We sought the biaxial strain in the (001) plane at which the volume per atom of Sb4Te3Se3 (Cm) reaches 28.690 Å³, within 0.030 Å³, using PET-OMAD-S calculations in UPET 0.3.1. Runs can be carried out only at -2.25, -1.5, -0.75 and 0 %, with no intermediate settings.

The first run, at 0 %, gives 28.868 Å³. With the current value too high, the choice of the next setting follows from the fact that stretching a crystal usually gives it more volume. Accordingly, −0.75 % is calculated next and yields 28.678 Å³. The result lies close enough to 28.690 Å³ to fall within the tolerance, and no further runs are needed. Interpolated between the runs, the setting giving precisely 28.690 Å³ lies at about −0.703 %.